The task was to determine the biaxial strain in the (0001) plane that brings the mean nearest-neighbour distance of MgCdTeS (P3m1) to 2.539 Å within 0.001 Å. I used PBEsol in GPAW for this. As it stands, we can compute results at -3.6, -2.4, -1.2 and 0 % and at no other settings.

The starting point was -3.6 %, where the result was 2.525 Å. With the result too low, I relied on the fact that stretching a crystal usually moves its atoms apart. That points towards -1.2 %, which gave 2.539 Å. The target is therefore reached at -1.2 %, where the value is 2.539 Å. This required two runs.